Aim: among 12 crystals that contain lanthanum, find one with a density of states near the Fermi level of 0.71 states/eV per atom, within 0.03 states/eV per atom. Candidates are calculated one by one with LDA in Quantum ESPRESSO 7.5.

The table lists the mean nearest-neighbour distance for each candidate, taken from earlier calculations.

```
candidate,structure,mean nearest-neighbour distance (Å)
LaCo2Si2,I4/mmm,2.4121
La3Si2,P4/mbm,2.8504
La2ScV,Pmm2,3.0942
LaNi2Si2,I4/mmm,2.4646
La2ScFeO6,P4/mmm,2.0590
La3Pb,Cu3Au type,3.4881
La3InN,Pm-3m,2.7192
La2ScFeSe6,P4/mmm,2.5640
LaMg2,P6_3/mmc,3.1909
LaS,rock salt,2.8844
LaAu,CsCl type,3.1858
LiLaVAs2,Pmmm,2.6322
```

Among crystals that contain lanthanum, a larger mean nearest-neighbour distance has mostly gone with a higher density of states near the Fermi level in earlier results. The search uses this as a guide, within crystals that contain lanthanum.

First candidate: LaNi2Si2. It gives 0.80 states/eV per atom. Too high. The next candidate should have a smaller mean nearest-neighbour distance, so LaCo2Si2 (2.4121 Å) is tried. It gives 0.72 states/eV per atom. LaCo2Si2 gives 0.72 states/eV per atom, close enough to 0.71 states/eV per atom, after two runs in all.